**Candidates among crystals of space group P3m1 that contain fluorine for a chosen Fermi velocity**

The aim is to find which of 12 crystals of space group P3m1 that contain fluorine has a Fermi velocity of 4.93 ×10⁵ m/s, to within 0.20 ×10⁵ m/s. The Fermi velocity is calculated for one candidate at a time with PBE+D3(BJ) in VASP.

The candidates and their mean nearest-neighbour distance, taken from earlier calculations, are shown below.

| candidate | mean nearest-neighbour distance (Å) |
|---|---|
| AuSbPF | 2.36 |
| TaPF | 2.33 |
| TaAsF | 2.42 |
| CuBiNF | 2.06 |
| AuBiPF | 2.41 |
| AgBiNF | 2.21 |
| InAgNF | 2.19 |
| AlAgNF | 1.96 |
| AuBiNF | 2.27 |
| InBiNF | 2.15 |
| TaNF | 2.09 |
| TaSbF | 2.50 |

The choice is guided by earlier results for crystals of space group P3m1 that contain fluorine: in these, the Fermi velocity is mostly higher where the mean nearest-neighbour distance is larger. First, AlAgNF is calculated: 3.16 ×10⁵ m/s. As the result is too low, the search moves to a larger mean nearest-neighbour distance, choosing TaNF (2.09 Å). This gives 2.19 ×10⁵ m/s. Against expectation, the value for TaNF is further from the target, so the mean nearest-neighbour distance is only part of the picture. As the result is too low, the search moves to a larger mean nearest-neighbour distance, choosing AuBiNF (2.27 Å). This gives 5.79 ×10⁵ m/s. On a linear estimate, the target corresponds to a mean nearest-neighbour distance near 2.23 Å. Among the remaining crystals AgBiNF is closest, at 2.21 Å, and its result is 4.86 ×10⁵ m/s. With this result the crystal sought has been found, and the search ends.